Using HSE06 in VASP, we calculate the electron affinity of 14 films that contain antimony one at a time until one lies within 0.030 eV of 3.522 eV. Before the calculations, each structure was relaxed using PBE.

Previous calculations provide the band gap of each candidate. The table lists them.

| candidate | crystal structure | film | band gap (eV) |
|---|---|---|---|
| GaIn2SbAs2(11-20) | P3m1 | 8.8 Å | 1.4 |
| GaIn2Sb2As(010) | Imm2 | 13.5 Å | 0.5 |
| Al2SbP(110) | – | 8 Å, Sb at the surface | 0.8 |
| InSb(110) | zinc blende | 4.7 Å | 1.7 |
| GaIn2Sb3(010) | Imm2 | 20.7 Å | 0.7 |
| Al2SbAs(11-20) | R3m | 12.7 Å | 1.4 |
| GeSnSb2Te5(010) | Cm | 6.2 Å | 1.1 |
| Ga2In2SbAsN2(11-20) | – | 7 Å, Sb at the surface | 0.5 |
| Ga3SbAs2(11-20) | P3m1 | 8.4 Å | 1.5 |
| In6BiSb3As2(11-20) | – | 7 Å, As at the surface | 0.8 |
| In3SbP2(010) | Imm2 | 13.1 Å | 1.0 |
| BiSbSe3(100) | Pnma | 11.6 Å | 1.5 |
| Al3SbAsP(010) | Imm2 | 8.2 Å | 1.4 |
| GaInSbAs(11-20) | P3m1 | 4.4 Å | 2.2 |

Among films that contain antimony, a larger band gap has mostly gone with a smaller electron affinity in earlier results. The search uses this to choose candidates. For In6BiSb3As2(11-20), the first candidate, the calculation gives 4.213 eV. Since the value is above the target, the next choice is GaInSbAs(11-20), whose band gap is larger at 2.2 eV. The result is 3.427 eV. This is too low, so the next candidate has a smaller band gap: Ga3SbAs2(11-20), with 1.5 eV. It gives 3.723 eV. The value is too high. InSb(110), with a larger band gap of 1.7 eV, comes next and gives 3.528 eV. The search ends with this crystal, which meets the target after four runs.